The strain along [001] under uniaxial stress is adjusted until the band gap of SrTe (rock salt) lies within 0.01 eV of 1.82 eV. Each run uses PBE+D3(BJ) as implemented in GPAW. The crystal structures had been relaxed with PBE before these calculations. Only the settings -2.4, -1.2, 0, +1.2 and +2.4 % are accessible in the calculations.

Starting at +2.4 %, the calculation returns 1.86 eV.
The first run was made at an extreme setting. Its result was too high. This left only the settings on one side as candidates. The next choice was +1.2 %, which gave 1.84 eV.
A linear estimate puts the target at roughly 0.0 %. The nearest setting, 0 %, gives 1.82 eV.
With this result, the target of 1.82 eV is met within the tolerance. The search is complete.